## Searching films with (010) faces for a target electron affinity

Our task is to find, among 16 films with (010) faces, a crystal with an electron affinity of 4.55 eV, within 0.10 eV. Each candidate is calculated in turn with PBEsol, using Quantum ESPRESSO 7.5.

From earlier calculations we already know the band gap of each candidate, as listed in the following table.

```
candidate	crystal structure	film	band gap (eV)
LaCO(010)	C2/m	5.9 Å	2.7
Bi3SbTe5Se(010)	Cm	8.6 Å	0.6
ZrO2(010)	P2_1/c	10.4 Å	2.1
ZrTiPb2O6(010)	Amm2	12.0 Å	2.4
Ga6As5P(010)	Cm	11.9 Å	0.8
Al2B3P5(010)	Cm	5.1 Å	0.1
AlGaS3(010)	Cm	3.6 Å	1.4
Al6SbAsP4(010)	Cm	17.9 Å	0.5
MgZn2CdTe4(010)	Cm	4.4 Å	2.4
YScO3(010)	P2_1/m	7.5 Å	3.4
ZnSiS3(010)	Cc	16.7 Å	1.7
B4PN3(010)	Cm	6.8 Å	2.0
Hf3SiO8(010)	Cmmm	9.9 Å	2.2
KY2AgO4(010)	C2/m	6.8 Å	2.6
SrCa3O4(010)	C2/m	8.6 Å	2.0
Al3Ga2InN6(010)	Cm	14.4 Å	2.1
```

Earlier results for films with (010) faces show that those with a larger band gap mostly have a smaller electron affinity, and this guides our choice among the candidates. Our first choice is Bi3SbTe5Se(010), for which we obtain 4.18 eV. As the last result is too low, we pick Al6SbAsP4(010), whose band gap of 0.5 eV is smaller, and find 4.58 eV. With this result inside the tolerance, we have found the crystal we were looking for.